## Biaxial strain in its plane needed for a given film height in PtSnS4 (single layer)

This search varies the biaxial strain in its plane for PtSnS4 (single layer). The target is a film height of 2.725 Å, give or take 0.006 Å. The calculations use PBE in SIESTA 5.4.2. Calculations can be done for 0, +1.2, +2.4 and +3.6 % and for no other setting.

At 0 %, the first run yields 2.841 Å. The first run sat at the edge of the available settings. Its value came out too high. All remaining candidates lie on one side, and +2.4 % is next. It yields 2.765 Å. A straight line through the two latest points suggests +3.7 %. Running at +3.6 %, as close as the settings allow, gives 2.726 Å. This result meets the target. The search stops after three runs.